We now seek, among 12 films with (010) faces, a crystal with a surface energy of 0.571 J/m², allowing 0.040 J/m². The surface energy is obtained with PET-MAD-S 1.6+D3(BJ) in UPET for one candidate after another. For each candidate, the mean nearest-neighbour distance is already known from previous calculations, and the table below gathers them.

| candidate | crystal structure | film | mean nearest-neighbour distance (Å) |
|---|---|---|---|
| AlGa2As3(010) | Cmc2_1 | 6.9 Å | 2.39 |
| Ag2GeS3(010) | Cmc2_1 | 3.5 Å | 2.25 |
| AlGa3P2N2(010) | Cm | 7.0 Å | 1.99 |
| Li3Zn2SbO6(010) | C2/m | 9.0 Å | 1.99 |
| CaC2(010) | C2/c | 4.1 Å | 1.64 |
| AlGaSe3(010) | Cm | 7.6 Å | 2.37 |
| Sc3AlInN5(010) | Cm | 4.5 Å | 2.11 |
| CaF2(010) | Pnma | 3.6 Å | 2.23 |
| Zn3TeSeS(010) | Cm | 4.1 Å | 2.33 |
| Al2Ga3InSb6(010) | Cm | 6.6 Å | 2.65 |
| Sb2Te2Se(010) | Cm | 8.4 Å | 2.70 |
| SiGeO4(010) | Cmmm | 9.2 Å | 1.79 |

Within films with (010) faces, earlier results show a larger mean nearest-neighbour distance mostly paired with a lower surface energy, and this is what guides the choice here.

The first candidate is Ag2GeS3(010), whose surface energy comes out as 0.381 J/m². This is too low, so the next candidate should have a smaller mean nearest-neighbour distance: Sc3AlInN5(010), with a mean nearest-neighbour distance of 2.11 Å. It gives 1.443 J/m². A straight line through the last two results puts the target at a mean nearest-neighbour distance of about 2.22 Å. Of the remaining candidates, CaF2(010) comes nearest, at 2.23 Å, and it gives 0.596 J/m². Its result lies within the tolerance of the target, so this is the crystal sought, found after three runs.